# Volume per atom of KCaZrTaO6 (F-43m) as a function of pressure

Calculations with SevenNet-l3i5 in SevenNet 0.13.0 are used to locate the pressure at which the volume per atom of KCaZrTaO6 (F-43m) equals 13.309 Å³ to within 0.030 Å³. Runs are available only at 0, 2, 4, 6 and 8 GPa.

At 0 GPa, the starting point, the result is 13.778 Å³. Because pressure lowers the volume per atom, a value that is too high calls for a move toward 4 GPa. That run gives 13.468 Å³.

A linear estimate from the last two runs puts the target near 6.1 GPa. The closest setting available is 6 GPa, and it yields 13.325 Å³. This meets the target of 13.309 Å³ within the allowed deviation. No further runs are needed.